Determination of the strain along [0001] under uniaxial stress at which GaIn3P4 (R3m) attains a target minimum direct gap

For GaIn3P4 (R3m), the strain along [0001] under uniaxial stress giving a minimum direct gap of 0.303 eV, with a tolerance of 0.010 eV, was searched for. The calculations were carried out at the PBE level using Quantum ESPRESSO. Only the settings -1, 0, +1 and +2 % can be used for the runs.

The first run, at 0 %, gave 0.377 eV. The first value lies above the target. To establish which way to proceed, a second run was carried out at +2 %. The result was 0.277 eV.

Since the target is bracketed by the runs at 0 % and +2 %, +1 % was chosen as an intermediate setting. It yielded 0.332 eV. No setting reaches the target within the tolerance. The target of 0.303 eV lies between the results for the neighbouring settings +1 % and +2 %, but neither result is close enough. The closest is obtained with +2 %, at 0.277 eV. A straight line between the two results reaches the target at about +1.5 %.